Target: a volume per atom of 10.564 Å³ for HfO2 (P4_2/nmc), with a tolerance of 0.030 Å³. The setting to vary is the biaxial strain in the (110) plane, and the calculations use WC in SIESTA 5.4.2. Only the settings -2, -1, 0, +1 and +2 % are available, so the search is limited to these values.

The first run, at 0 %, gives 10.923 Å³. Our value is too high, and stretching a crystal usually gives it more volume. The search therefore moves to -1 %, where we get 10.748 Å³. The linear estimate from the last two runs puts the target near -2.1 %. We run at -2 %, the closest setting available, and get 10.578 Å³. The value lies within the tolerance of the target, so no further runs are needed.

All runs so far are collected in the following table, in chronological order.

| strain (%) | volume per atom (Å³) |
|---|---|
| 0 | 10.923 |
| -1 | 10.748 |
| -2 | 10.578 |